### Finding the strain along [010] under uniaxial stress that gives AlGaIn2Sb4 (Pmm2) the transverse strain we want

We want the strain along [010] under uniaxial stress at which the transverse strain of AlGaIn2Sb4 (Pmm2) reaches 0.522 %, within 0.050 %, and we find it with LDA calculations in VASP. We can only run calculations at -2, -1, +1 and +2 %, so those are the settings we have to work with.

We begin with +1 %, which gives -0.278 %. Right now we are too low. Here the physics helps: a crystal that is stretched in one direction usually shrinks across it. That points us to -2 %, which gives 0.544 %. That is within the tolerance, so we stop here after two runs.